### Worked example: the biaxial strain in the (0001) plane at which GaAlP2 (P3m1) reaches a given volume per atom

At what biaxial strain in the (0001) plane does the volume per atom of GaAlP2 (P3m1) reach 19.9 Å³, to within 0.1 Å³? We answer this with calculations using PET-OMat-S+D3(BJ) in UPET 0.3.1. Runs are available at -2, -1, 0, +1 and +2 % only, so the answer must be sought among these settings.

Starting at 0 %, the result is 20.2 Å³. Our value is too high at this stage. Since stretching a crystal usually gives it more volume, the next setting to try is −1 %, and it gives 19.9 Å³. That result is close enough to the target of 19.9 Å³, and the search ends after two runs.